The question was which of these 11 crystals that contain cadmium reaches a shear modulus of 29 GPa, give or take 1 GPa. I worked through them one by one with HSE06 in VASP. I already had the formation energy of every candidate from previous calculations, listed below.

| candidate | structure | formation energy (eV/atom) |
|---|---|---|
| Cd2Si2Sb3As | C2 | -0.04 |
| CdSiSb2 | I-42d | 0.00 |
| GaInCdSiAs4 | I-4 | -0.31 |
| CdS | wurtzite | -0.75 |
| CdGeP2 | I-42d | -0.15 |
| CdSiAs2 | I-42d | -0.21 |
| AlCd2AgSe4 | I-42m | -0.77 |
| AlCd2AgTe4 | I-42m | -0.54 |
| AlCdAgHgTe4 | I-4 | -0.47 |
| AlCd2AgS4 | I-42m | -0.82 |
| InCdPS | R3m | -0.53 |

From what we already know about crystals that contain cadmium, a higher shear modulus usually comes with a higher formation energy. That guided the next pick.

1. First up was CdS, at 19 GPa.
2. Too low. Next I took AlCdAgHgTe4, whose formation energy is higher (-0.47 eV/atom), and got 16 GPa.
3. AlCdAgHgTe4 moved the result away from the target despite its formation energy, which shows that formation energy isn't the whole story. The search went on from there. As the last result was too low, the search moved to a higher formation energy and took Cd2Si2Sb3As (-0.04 eV/atom), giving 29 GPa.

That makes this the crystal I was after, matching 29 GPa closely enough.